Target maximum atomic spin moment in crystals of space group Cmm2: candidate search

8 crystals of space group Cmm2 are candidates. Goal: maximum atomic spin moment 3.5 μB within 0.2 μB. The maximum atomic spin moment of each is computed in turn with r2SCAN in the unnamed plane-wave code. The mean nearest-neighbour distance of each candidate is known from earlier calculations:

| candidate | mean nearest-neighbour distance (Å) |
|---|---|
| Nb2VWO8 | 1.9658 |
| FeCu3Se2S2 | 2.2792 |
| TiNb2VO8 | 1.9665 |
| Fe4Ni7Pt5 | 2.5457 |
| KEuAg5Pd5 | 2.8179 |
| MnCu3Se2S2 | 2.2611 |
| KEuCu5Pd5 | 2.6054 |
| Mn4Ni7Pt5 | 2.5697 |

Guide for the choice: in earlier results on crystals of space group Cmm2, those with a larger mean nearest-neighbour distance mostly had a larger maximum atomic spin moment.

Candidate 1, KEuCu5Pd5: maximum atomic spin moment 6.7 μB. A candidate with a smaller mean nearest-neighbour distance should bring the value down. The next one is TiNb2VO8, whose mean nearest-neighbour distance is 1.9665 Å, and it gives 1.8 μB. Linear estimate: target at mean nearest-neighbour distance ≈ 2.1882 Å. The closest remaining candidate, MnCu3Se2S2 at 2.2611 Å, gives 2.7 μB. A straight line through the last two results puts the target at a mean nearest-neighbour distance of about 2.5230 Å. Nearest among those left: Fe4Ni7Pt5 (2.5457 Å), giving 3.4 μB. With a target of 3.5 μB, this crystal meets the criterion, and no further crystals are needed.